Task: among 12 crystals of space group P3m1, find one whose elastic constant C12 is 97 GPa, within 2 GPa. The elastic constant C12 comes from LDA calculations in SIESTA, done one at a time. Known values of the mean nearest-neighbour distance, from earlier calculations, are listed for each candidate below.

```json
[
  {"candidate": "AlBN2", "mean nearest-neighbour distance (Å)": 1.63},
  {"candidate": "GeTeSe", "mean nearest-neighbour distance (Å)": 2.70},
  {"candidate": "Mg2SeS", "mean nearest-neighbour distance (Å)": 2.47},
  {"candidate": "MgGeN2", "mean nearest-neighbour distance (Å)": 1.88},
  {"candidate": "Zn3TeS2", "mean nearest-neighbour distance (Å)": 2.33},
  {"candidate": "GaInSb2", "mean nearest-neighbour distance (Å)": 2.68},
  {"candidate": "Al4Se3S", "mean nearest-neighbour distance (Å)": 2.41},
  {"candidate": "ZnCdHgTe3", "mean nearest-neighbour distance (Å)": 2.68},
  {"candidate": "ZnCdHgS3", "mean nearest-neighbour distance (Å)": 2.39},
  {"candidate": "Be2PI", "mean nearest-neighbour distance (Å)": 2.17},
  {"candidate": "MgZnAsI", "mean nearest-neighbour distance (Å)": 2.49},
  {"candidate": "ZnCdHgSe3", "mean nearest-neighbour distance (Å)": 2.51}
]
```

Earlier results for crystals of space group P3m1 show that those with a larger mean nearest-neighbour distance mostly have a lower elastic constant C12. This guides the choice of the next candidate.

For a start, Zn3TeS2 is taken. Its elastic constant C12 is 59 GPa. The result is below the target. A crystal with a smaller mean nearest-neighbour distance is next, MgGeN2 at 1.88 Å, and it gives 97 GPa. That settles it: this is the crystal that was looked for.